# Biaxial strain in the (110) plane as a means of setting the mean nearest-neighbour distance of ZrSiS (P4/nmm)

The following runs, performed with r2SCAN in VASP 6.6.1, seek the biaxial strain in the (110) plane that brings the mean nearest-neighbour distance of ZrSiS (P4/nmm) to 2.534 Å, with a tolerance of 0.004 Å. Calculations are available only at the following settings: -3, -2, -1 and 0 %.

The initial setting is −2 %, and the corresponding result is 2.560 Å. So far the result is too high. It is known that stretching a crystal usually moves its atoms apart. The search therefore moves to −3 %, which yields 2.533 Å.

The deviation from the target is within the tolerance, and the search stops here. By interpolation between the results, the setting for exactly 2.534 Å is estimated at about −2.96 %.